# Looking through crystals that contain oxygen for the right minimum direct gap

Here is how I searched 16 crystals that contain oxygen for a minimum direct gap of 5.027 eV, to within 0.100 eV. Each candidate was calculated separately with HSE06@PBE in GPAW 26.7.0. I should mention that the geometries were relaxed beforehand with PBE.

These are the candidates, each with its known mean atomic mass:

<table>
<tr><th>candidate</th><th>structure</th><th>mean atomic mass (u)</th></tr>
<tr><td>Nb2Pb2O7</td><td>Fd-3m</td><td>65</td></tr>
<tr><td>NaLaPb2O6</td><td>I-42m</td><td>67</td></tr>
<tr><td>RbLaO2</td><td>R-3m</td><td>64</td></tr>
<tr><td>BaCaYNbO6</td><td>F-43m</td><td>46</td></tr>
<tr><td>La2YAl3O9</td><td>Cmmm</td><td>39</td></tr>
<tr><td>AgNO3</td><td>R-3c</td><td>34</td></tr>
<tr><td>AlGaBi2O6</td><td>R-3</td><td>61</td></tr>
<tr><td>PbSb2O6</td><td>R-3m</td><td>61</td></tr>
<tr><td>NaMgBO3</td><td>C2/c</td><td>18</td></tr>
<tr><td>Sr2ZrHfO6</td><td>P4/mcc</td><td>54</td></tr>
<tr><td>SiO2</td><td>Pna2_1</td><td>20</td></tr>
<tr><td>AlPbH2O2F3</td><td>P-1</td><td>36</td></tr>
<tr><td>TaSbO5</td><td>Pm</td><td>55</td></tr>
<tr><td>KLiO</td><td>P6_3/mmc</td><td>21</td></tr>
<tr><td>Ca3WO6</td><td>P2_1/c</td><td>40</td></tr>
<tr><td>Tl6TeO6</td><td>R-3</td><td>112</td></tr>
</table>

The choice was guided by earlier results on crystals that contain oxygen: those with a higher mean atomic mass mostly have a smaller minimum direct gap.

I began with AlPbH2O2F3 and found a minimum direct gap of 6.031 eV.

The result exceeded the target, and a candidate with a higher mean atomic mass was chosen, Sr2ZrHfO6 at 54 u. This gave 5.700 eV.

That was too high. I tried RbLaO2 next, with a mean atomic mass of 64 u, which is higher, and found 5.052 eV.

So this one fits, and I did not need to look further.